Which pressure puts the band gap of TiSnPb2O6 (Pmm2) at 2.457 eV, allowing 0.010 eV either way? Runs with PBEsol in Quantum ESPRESSO provide the answer. The calculations could be run only at 0, 2, 4, 6 and 8 GPa.

At 0 GPa, the first calculation yields 2.153 eV. Starting at one end of the range gave a value below the target. The search can now only go in one direction. It continues with 4 GPa. The result there is 2.366 eV. By a linear estimate, the target lies near 5.7 GPa. The next run uses the closest setting, 6 GPa. It returns 2.451 eV. This result is close enough to the target of 2.457 eV. The search is over after three runs.